**The surface energy of films that contain copper compared with a target value**

Sought: a crystal among 11 films that contain copper whose surface energy is 1.91 J/m², within 0.04 J/m². The surface energy is obtained with EAM in LAMMPS, for one candidate at a time. Listed below, for each candidate, is the mean nearest-neighbour distance as obtained in earlier calculations.

```
candidate	crystal structure	film	mean nearest-neighbour distance (Å)
Zr2Cu(110)	C2/m	9.0 Å	2.7555
TiAl4Cu(010)	Amm2	7.9 Å	2.7481
NiCu(110)	P4/mmm	10.6 Å	2.4982
CoCuAg2(010)	C2/m	6.7 Å	2.5860
CuAg(110)	P4/nmm	7.9 Å	2.5719
Co9Cu(010)	Amm2	12.5 Å	2.4815
CoCu3Ag(010)	Imm2	7.3 Å	2.5357
AlCu3Pt4(100)	I4/mmm	7.9 Å	2.5931
CoNiCu(100)	C2/m	12.2 Å	2.5005
Fe2CoCu(110)	Pmmm	8.3 Å	2.4876
CuAu(110)	P4/mmm	6.0 Å	2.6260
```

In the earlier results for films that contain copper, the surface energy was mostly lower for crystals whose mean nearest-neighbour distance is larger. This trend guided the order in which candidates were examined.

1. The first candidate is CuAu(110), and its surface energy comes out as 1.41 J/m².
2. The last value lies below the target. Moving to a smaller mean nearest-neighbour distance, CoCu3Ag(010) (2.5357 Å) is calculated, and 1.51 J/m² is obtained.
3. Since the value is too low, a candidate with a smaller mean nearest-neighbour distance is chosen. Co9Cu(010) (2.4815 Å) gives 2.31 J/m².
4. A straight line through the last two results puts the target at a mean nearest-neighbour distance of about 2.5086 Å. Of the remaining candidates, CoNiCu(100) comes closest with 2.5005 Å, and it gives 1.92 J/m².

The target 1.91 J/m² is thereby met, so this crystal was taken as the one looked for.